# Determination of the biaxial strain in the (100) plane at which RbK5S6 (Amm2) attains a specified volume per atom

At what biaxial strain in the (100) plane does the volume per atom of RbK5S6 (Amm2) reach 31.2 Å³, within 0.1 Å³? Calculations with PBE in the unnamed code are used to answer this. The settings open to calculation are restricted to -4.5, -3, -1.5 and 0 %.

At 0 %, the starting point, the result is 32.2 Å³.

It is known that stretching a crystal usually gives it more volume. With the current value too high, the appropriate next setting is therefore -3 %, giving 31.2 Å³. That result lies within the tolerance, and the search is complete.